The task is to find which of 10 crystals of space group Pm that contain nitrogen has an effective hole mass of 1.01 mₑ, within 0.03 mₑ. The effective hole mass is calculated for one candidate at a time, with LDA in CP2K. The following table gives the band gap of each candidate. The values come from earlier calculations.

\begin{tabular}{lr}
\hline
candidate & band gap (eV) \\
\hline
AlGa4In3N8 & 0.9 \\
Y2GaBN4 & 1.7 \\
GaIn2BN4 & 0.8 \\
Si2Ge3SnN8 & 2.7 \\
ZrSi3Ge2N8 & 2.5 \\
Si3Ge2SnN8 & 3.1 \\
Al2GaBN4 & 4.0 \\
ScAlIn2N4 & 1.3 \\
Sc2GaBN4 & 1.8 \\
MgScGaSnN4 & 1.4 \\
\hline
\end{tabular}

Within crystals of space group Pm that contain nitrogen, the effective hole mass is mostly larger where the band gap is larger. This rule from earlier results directs the search.

1. The first run is for Si2Ge3SnN8. It gives 1.21 mₑ.
2. The target is lower than this. A smaller band gap is needed. ZrSi3Ge2N8, with 2.5 eV, yields 1.20 mₑ.
3. The value is above the target. The next candidate should have a smaller band gap. Sc2GaBN4 has 1.8 eV, and it gives 1.10 mₑ.
4. By a straight line through the last two points, the target lies near a band gap of 1.2 eV. Of the candidates left, ScAlIn2N4 is closest, with 1.3 eV. It yields 0.50 mₑ.
5. The last two results define a straight line. It reaches the target at a band gap of about 1.7 eV. Y2GaBN4 is nearest among those left, at 1.7 eV, and it gives 0.66 mₑ.

This search found no crystal that meets the target of 1.01 mₑ. After five runs, the expected band gap lies between 1.7 eV and 1.8 eV. None of the candidates not yet tried has a value there. The closest result came from Sc2GaBN4, at 1.10 mₑ.